## Screening of films with (11-20) faces for a target electron affinity

The question was which of 11 films with (11-20) faces would reach an electron affinity of 3.75 eV, to within 0.10 eV. To answer it, the electron affinity was calculated for one candidate after another with PBEsol, using GPAW. Before the search, the band gap of each candidate was collected from earlier calculations:

| candidate | crystal structure | film | band gap (eV) |
|---|---|---|---|
| AlInTeC(11-20) | R3m | 7.2 Å | 0.427 |
| Li4PCl(11-20) | R-3m | 4.2 Å | 1.651 |
| GeSe(11-20) | R3m | 11.7 Å | 0.583 |
| MgZn2HgS4(11-20) | P3m1 | 3.9 Å | 2.449 |
| HgS(11-20) | wurtzite | 8.3 Å | 0.969 |
| AlIn2As3(11-20) | P3m1 | 4.2 Å | 1.623 |
| NaSbTeSe(11-20) | R3m | 6.3 Å | 0.621 |
| GaAlAs2(11-20) | R3m | 16.0 Å | 0.857 |
| LiNbS3(11-20) | R-3 | 6.1 Å | 0.919 |
| KNaI2(11-20) | R-3m | 4.7 Å | 3.696 |
| AlBSbAs(11-20) | P3m1 | 3.8 Å | 0.722 |

Earlier results for films with (11-20) faces showed that those with a larger band gap mostly had a smaller electron affinity, and this was used to guide the choice of candidates.

The first candidate was GeSe(11-20), with a calculated electron affinity of 4.25 eV. The value was too high. The next candidate therefore had a larger band gap: LiNbS3(11-20), with 0.919 eV, which gave 5.50 eV. With LiNbS3(11-20), the value moved away from the target instead of toward it. This showed that the band gap alone did not decide the result, and the search was continued. To bring the value down, a candidate with a larger band gap was needed. The choice was MgZn2HgS4(11-20), at 2.449 eV, and its result was 3.75 eV. This was the crystal that was being looked for, so the search ended.